**Setting the volume per atom of GeSnS4 (I-4) by varying the strain along [100] under uniaxial stress**

Sought: the strain along [100] under uniaxial stress that brings the volume per atom of GeSnS4 (I-4) to 25.57 Å³, within 0.02 Å³. Each run uses PBEsol in VASP. The available settings are 0, +0.8, +1.6 and +2.4 %. No other setting can be run.

First, +1.6 %: the run gives 25.69 Å³. It is known that stretching a crystal usually gives it more volume. Because the current value is too high, the next run used 0 % and obtained 25.43 Å³. The last two runs, joined by a straight line, point to about +0.86 %. At +0.8 %, the nearest available setting, the result is 25.56 Å³. Since the result is within the tolerance, the search ends.

For reference, the runs described so far are listed below in the order of their execution.

```
strain (%),volume per atom (Å³)
1.6,25.69
0,25.43
0.8,25.56
```